Identifying a crystal with a prescribed maximum zone-centre phonon frequency without LO shift among crystals of space group R-3m that contain nitrogen

Among 10 crystals of space group R-3m that contain nitrogen, one with a maximum zone-centre phonon frequency without LO shift of 669.63 cm⁻¹ within 10.00 cm⁻¹ is sought. Candidates are calculated one after the other with SevenNet-l3i5 using SevenNet 0.13.0.

The table below gives the mean atomic mass of the candidates, known before the search begins.

| candidate | mean atomic mass (u) |
|---|---|
| InCu2N | 64 |
| Ti2CN | 30 |
| Nb3N2 | 61 |
| Zr2V2C3N | 42 |
| KN3 | 20 |
| ZrHf3N4 | 85 |
| Zr2HfTi2N5 | 53 |
| Zr2CN | 52 |
| Hf2CN | 96 |
| SiGe5N8 | 36 |

Earlier results for crystals of space group R-3m that contain nitrogen show that those with a higher mean atomic mass mostly have a lower maximum zone-centre phonon frequency without LO shift. This tendency guides the choice of candidates here.

As the first candidate, SiGe5N8 is calculated, yielding a maximum zone-centre phonon frequency without LO shift of 838.59 cm⁻¹. To lower the result, a candidate with a higher mean atomic mass is selected, namely Zr2V2C3N (42 u). It yields 662.80 cm⁻¹. This crystal is therefore the one that was sought, and the search ends after two runs.